We want the pressure at which the lattice parameter a of NiPt (P4/mmm) comes to 2.6397 Å, give or take 0.0020 Å. Calculations with PBEsol in VASP 6.6.1 should tell us. The settings available for runs are 0, 4, 8 and 16 GPa, and only those.

First up is 0 GPa, giving 2.6802 Å. So far the result is too high. We know that pressure usually shortens the lattice parameters, so that points to 4 GPa as the next setting. It gives 2.6690 Å.

From the last two runs, a linear estimate lands at about 14.5 GPa. The closest setting we can use is 16 GPa. Result: 2.6398 Å. That is inside the tolerance, so the search stops here after three runs.